This section identifies which of 13 crystals that contain aluminium has a formation energy of −0.2272 eV/atom, within 0.0400 eV/atom. The formation energy is calculated for one candidate at a time with r2SCAN in the unnamed code.

Already known for all candidates is the mean atomic mass, shown in the table below.

| candidate | structure | mean atomic mass (u) |
|---|---|---|
| Al5Co | I4/mcm | 32.31 |
| Ti3Al2W3 | R32 | 93.64 |
| Al2In2SbAs2P | Cmmm | 73.27 |
| NbAlO4 | P-1 | 30.65 |
| TiNb2Al | P4/mmm | 65.17 |
| Al2AgAuS4 | P3m1 | 60.88 |
| AlGaIn2As2P2 | Fmm2 | 67.27 |
| ZnAlSeN | R3m | 46.34 |
| V5Al | Cmmm | 46.95 |
| Al5As4P | Cm | 46.56 |
| ScAlInN3 | P3m1 | 38.13 |
| AlIn6BP6N2 | Imm2 | 58.79 |
| Al2InN3 | P3m1 | 35.13 |

Earlier results for crystals that contain aluminium show that those with a higher mean atomic mass mostly have a higher formation energy. This trend guides the choice of candidates.

Calculated first, ScAlInN3 has a formation energy of −1.0720 eV/atom. This is too low, so a crystal with a higher mean atomic mass is taken next: AlIn6BP6N2, whose mean atomic mass is 58.79 u. It gives −0.2282 eV/atom. This crystal thus meets the target of −0.2272 eV/atom within the tolerance and ends the search after two runs.